This search goes through 15 crystals that contain indium to find one with a volume per atom of 21.6 Å³ within 0.8 Å³. Candidates are calculated one by one using PBE in VASP.

Each candidate comes with a known mean atomic mass, listed below.

| candidate | mean atomic mass (u) |
|---|---|
| In2Fe2Rh2Pb3 (Fmmm) | 130 |
| Cr4InAg5 (P4/mmm) | 86 |
| In2Ni21P6 (Fm-3m) | 57 |
| In5SbAs4 (Cm) | 100 |
| AlIn4AsN4 (Imm2) | 62 |
| TmAlIn3Ni (I4mm) | 100 |
| In3Ni3Sb2 (Pmm2) | 96 |
| Sc2GaInN4 (P1) | 41 |
| ScIn3N4 (P3m1) | 56 |
| InNiAu (P6_3/mmc) | 123 |
| Nd11In9Ni4 (Cmmm) | 119 |
| Sc4AlInSb6 (Cm) | 88 |
| AlIn2Sb3 (P-3m1) | 104 |
| AlGa2InAs4 (P-42m) | 73 |
| AlIn2BN4 (Pm) | 40 |

For crystals that contain indium, earlier results suggest that the mean atomic mass and the volume per atom rise together: a higher mean atomic mass mostly means a larger volume per atom. The choice of candidate follows this rule.

Our first candidate, Cr4InAg5, gives a volume per atom of 17.8 Å³. That is too low, so we move to a crystal with a higher mean atomic mass: AlIn2Sb3, at 104 u. It gives 27.3 Å³. The last two results give a linear estimate of about 93 u for the mean atomic mass. Of the crystals still left, In3Ni3Sb2 is closest at 96 u. Its result is 21.2 Å³. This is the one we were looking for, found after three runs.